Solution: choosing one of the films that contain arsenic by its ionisation energy

Here I look among 14 films that contain arsenic for one with an ionisation energy of 5.7 eV within 0.1 eV, calculating each candidate in turn with r2SCAN in GPAW 26.7.0.

For each candidate I already know the band gap from earlier calculations:

| candidate | crystal structure | film | band gap (eV) |
|---|---|---|---|
| AlInAsP(100) | Pmn2_1 | 8.2 Å | 1.722 |
| BaCdAsF(100) | P4/nmm | 6.6 Å | 0.888 |
| AlGaSbAs(11-20) | R3m | 8.3 Å | 1.150 |
| Ga2InAs3(010) | Imm2 | 6.2 Å | 0.401 |
| AlIn2SbAs2(100) | Imm2 | 4.3 Å | 1.627 |
| AlIn2Sb2As(010) | Imm2 | 13.2 Å | 0.810 |
| GaIn2SbAs2(010) | Cm | 8.6 Å | 1.218 |
| Al2In3As3P2(010) | Cm | 8.3 Å | 1.639 |
| Sr2Au2AsP(11-20) | P-6m2 | 8.8 Å | 0.698 |
| In4AsP3(010) | Cm | 10.5 Å | 1.500 |
| CsAsF6(11-20) | R-3 | 7.4 Å | 6.660 |
| AlInAs2(11-20) | P3m1 | 4.1 Å | 2.186 |
| Al4SbAs2P(11-20) | P3m1 | 6.1 Å | 1.000 |
| AlTlAsP(11-20) | P3m1 | 12.3 Å | 0.791 |

Among films that contain arsenic, a larger band gap has mostly gone with a higher ionisation energy in earlier results, and this guides my choice.

For AlIn2SbAs2(100), my first candidate, I obtain 5.3 eV. Too low. I move to a larger band gap and choose AlInAsP(100) (1.722 eV), which gives 5.6 eV. This is the crystal I was looking for, found after two runs.